## Finding the strain along [001] under uniaxial stress that gives BaO2 (I4/mmm) a chosen minimum direct gap

The task is to find the strain along [001] under uniaxial stress at which BaO2 (I4/mmm) has a minimum direct gap of 2.096 eV, within 0.006 eV. The calculations are carried out with PBEsol in VASP. Calculations can only be run at the following settings: -3, -2, -1 and 0 %.

We start at -2 %, which gives 2.022 eV. This is too low. With only one run it is not clear which way to go, so a second run is made at 0 %. It gives 2.096 eV. This result is close enough to the target, so no further runs are needed.